Finding the strain along [001] under uniaxial stress that gives Ba2TiSnO6 (Pmm2) a chosen band gap

We want to find the strain along [001] under uniaxial stress at which Ba2TiSnO6 (Pmm2) has a band gap of 1.908 eV, give or take 0.007 eV. To do so, we run calculations with PBE in SIESTA. Before these calculations, each structure was relaxed with another method, r2SCAN. It helps to keep in mind that the calculations cover just -1.6, -0.8, 0, +0.8 and +1.6 %, and nothing beyond these settings.

At 0 %, the starting point, the result is 1.869 eV.
This falls short of the target. One result alone cannot tell us the direction to go, so we try -0.8 % next and get 1.905 eV.
This is close enough to the target of 1.908 eV, so the search stops after two runs.